**TaN (WC type): finding the biaxial strain in the (0001) plane that gives the wanted density**

The density of TaN (WC type) should come to 15.201 g/cm³ (tolerance 0.080 g/cm³). The biaxial strain in the (0001) plane is varied, and each setting is calculated with PBE in CP2K 2026.2. The available settings are -4.5, -3, -1.5 and 0 %, and no others can be run.

Run 1, at -1.5 %, yields 15.367 g/cm³.

Stretching a crystal usually lowers its density. With the value too high, that points to 0 % as the next setting. Result: 14.987 g/cm³. No setting meets the tolerance. The target of 15.201 g/cm³ lies between the results of -1.5 % and 0 %, which are neighbours, but neither is close enough. Closest is -1.5 %, at 15.367 g/cm³. A straight line between the two results reaches the target at about -0.8 %.